**Which thickness of a film with (100) faces sets the electron affinity of GaInAs2 (Pmn2_1) to a given value**

For GaInAs2 (Pmn2_1), I searched for the thickness of a film with (100) faces that gives an electron affinity of 3.707 eV within 0.030 eV, using PBEsol in VASP. There are no runs outside 4.1, 8.3, 12.4 and 16.5 Å, so intermediate settings cannot be checked.

At 12.4 Å the result is 4.106 eV.
Too high. With a single point the direction is unknown, so a second run at 16.5 Å: 4.230 eV.
Since the last step went away from the target, a run at 8.3 Å on the other side gives 3.892 eV.
Right direction, too short. Going further, to 4.1 Å, gives 3.694 eV.
The target was 3.707 eV, and this result is within the tolerance, which ends the search.

The full list of runs, in order of execution:

```json
[
  {"thickness (Å)": 12.4, "electron affinity (eV)": 4.106},
  {"thickness (Å)": 16.5, "electron affinity (eV)": 4.230},
  {"thickness (Å)": 8.3, "electron affinity (eV)": 3.892},
  {"thickness (Å)": 4.1, "electron affinity (eV)": 3.694}
]
```